### Finding the share of Mg replaced by Cd that gives Mg2ZnO3 (P-3m1) a chosen density

Using MACE-MPA-0 in MACE, we look for the share of Mg replaced by Cd that brings the density of Mg2ZnO3 (P-3m1) to 6.22 g/cm³, within 0.10 g/cm³. We can run calculations at 0, 25, 50, 75 and 100 % and at no other settings.

We start at 100 %, which gives 7.55 g/cm³.

The first run used the setting at one end of the range, and its value came out too high. That leaves only the settings on one side, so 50 % is tried next. It gives 6.24 g/cm³. That is close enough to the target of 6.22 g/cm³, and the search stops after two runs.